# Locating a chosen maximum zone-centre phonon frequency without LO shift among crystals that contain potassium

Among 12 crystals that contain potassium, we look for one whose maximum zone-centre phonon frequency without LO shift comes to 439 cm⁻¹, allowing 40 cm⁻¹. The maximum zone-centre phonon frequency without LO shift is obtained with PBE in VASP 6.6.1, candidate by candidate. For every candidate the volume per atom is already known from earlier calculations. The table below collects these values.

```
candidate	structure	volume per atom (Å³)
KPbCl3	cubic perovskite	36.9
KNaCl2	R-3m	27.5
K2ZrAlBO6	R3m	14.6
KF	rock salt	19.9
RbKGeF6	P3m1	16.3
K2InAuBr6	Fm-3m	33.8
K3NaH4	Pmmm	20.9
KBH4	F-43m	12.6
K2CuSb	Cmcm	33.5
KCuO	half-Heusler	17.0
KMnS2	C2/c	24.9
RbKIBr	P4/mmm	45.3
```

Earlier results for crystals that contain potassium show that those with a larger volume per atom mostly have a lower maximum zone-centre phonon frequency without LO shift. This trend guides the choice of candidates.

We begin with RbKIBr, which gives 102 cm⁻¹. The result lies below the target. The next candidate therefore has a smaller volume per atom, namely KPbCl3 at 36.9 Å³, and gives 130 cm⁻¹. Since the value falls short of the target, the search moves to K2CuSb, whose volume per atom of 33.5 Å³ is smaller. Its result is 229 cm⁻¹. A straight line through the last two results puts the target at a volume per atom of about 26.3 Å³. Of the crystals left, KNaCl2 comes nearest, at 27.5 Å³, and gives 178 cm⁻¹. Here the rule of thumb fails, as the value for KNaCl2 has moved away from the target. Other factors besides the volume per atom must play a part, and further candidates are needed. Since the value falls short of the target, the search moves to K3NaH4, whose volume per atom of 20.9 Å³ is smaller. Its result is 801 cm⁻¹. A linear estimate from the two latest results places the target near a volume per atom of 24.7 Å³. Among the remaining candidates, KMnS2 (24.9 Å³) is closest, and its result is 455 cm⁻¹. This crystal is the one sought, and the search ends after six runs.